Adjusting the pressure to set the density of Ta2O5 (I4/mmm)

To find the pressure for which the density of Ta2O5 (I4/mmm) equals 5.774 g/cm³ within 0.010 g/cm³, we run a series of PBEsol calculations in VASP. The choice is restricted to the settings 0, 2, 4 and 6 GPa, since runs are possible at these values only.

Our first run is at 0 GPa and gives 5.551 g/cm³. It is well established that pressure raises the density. With the current value too low, the sensible next choice is 4 GPa, and it yields 5.697 g/cm³.

A linear estimate from the last two results puts the target near 6.1 GPa. We therefore run at 6 GPa, the closest available setting, and obtain 5.770 g/cm³. Since this lies within the tolerance, no further runs are needed.